For Ga8GeSnO16 (P-1), we search for the biaxial strain in the (010) plane that gives a band gap of 2.32 eV within 0.01 eV, using PBEsol in VASP 6.6.1. Runs exist only at the following settings: -3, -2, -1 and 0 %.

The first run, at 0 %, gives 2.16 eV. A value that is too low at the outermost setting leaves only one direction open. The search therefore tries −1 % next and obtains 2.24 eV.

From a linear estimate through the last two points, the target lies near −2.0 %. We take −2 %, the nearest setting, and get 2.32 eV. The search stops at −2 %, where the value of 2.32 eV meets the target of 2.32 eV.